Among 8 films that contain fluorine, one with an ionisation energy of 11.886 eV, to within 0.100 eV, is sought. Each candidate is calculated in turn with PBE0@PBE in GPAW. Before these calculations, all structures had been relaxed with r2SCAN. Earlier calculations give the band gap for every candidate, as listed below.

\begin{tabular}{lrrr}
\hline
candidate & crystal structure & film & band gap (eV) \\
\hline
BaClF(100) & P4/nmm & 8.7 Å & 7.017 \\
Cs3AlF6(110) & Fm-3m & 13.0 Å & 7.666 \\
SrBrF(100) & P4/nmm & 4.2 Å & 6.642 \\
KHF2(100) & I4/mcm & 14.0 Å & 9.777 \\
ZnF2(110) & rutile & 13.6 Å & 6.452 \\
Cs2PtF6(110) & Fm-3m & 6.3 Å & 5.709 \\
BeF2(0001) & P3\_121 & 8.7 Å & 10.232 \\
BaCdAsF(100) & P4/nmm & 4.4 Å & 2.102 \\
\hline
\end{tabular}

Among films that contain fluorine, a larger band gap has mostly gone with a higher ionisation energy in earlier results. The search uses this to pick the next candidate.

For SrBrF(100), the first candidate, the ionisation energy comes out as 8.329 eV. The target lies above this value, so BeF2(0001), at a larger band gap of 10.232 eV, is calculated next: 11.955 eV. The search ends with this crystal, which meets the target of 11.886 eV after two runs.